The search covers 8 crystals of space group I-42d that contain oxygen, with the aim of finding a band gap of 3.989 eV (tolerance 0.100 eV). Candidates were calculated one after another with HSE06 in VASP. Atomic positions and cell parameters were taken from earlier relaxations with PBEsol. Known values of the mean atomic mass for the candidates are as follows.

```
candidate  mean atomic mass (u)
MgZnO2                     30.4
GeO2                       34.9
SnO2                       50.2
Cd2GeO4                    51.6
Zn2GeO4                    38.2
SiO2                       20.0
CuBO2                      26.6
Mg2GeO4                    26.5
```

Earlier results for crystals of space group I-42d that contain oxygen show that those with a higher mean atomic mass mostly have a smaller band gap. This trend guided the choice of candidates.

The search starts with SiO2, which gives 7.610 eV.

This is above the target, so a crystal with a higher mean atomic mass was chosen next: SnO2, whose mean atomic mass is 50.2 u. It gives 3.922 eV.

SnO2 meets the target with 3.922 eV, after two runs.